The aim here is to find the pressure at which the change in volume per atom of LaHO (Fddd) reaches -5.975 %, within 0.400 %. This is done with calculations using PBE in Quantum ESPRESSO. Calculations can only be carried out at the following settings: 3, 6, 9 and 12 GPa.

The first run, at 3 GPa, gives -3.323 %. Since the first result was too high and it came from the setting at the very end of the range, the search had to move in the only direction left. This led to 9 GPa, which gave -8.753 %. The last two results suggest, using a straight line, that the target lies at about 5.9 GPa. The run at 6 GPa, the nearest available setting, gives -6.200 %. The result is within the tolerance, so the search is complete after three runs.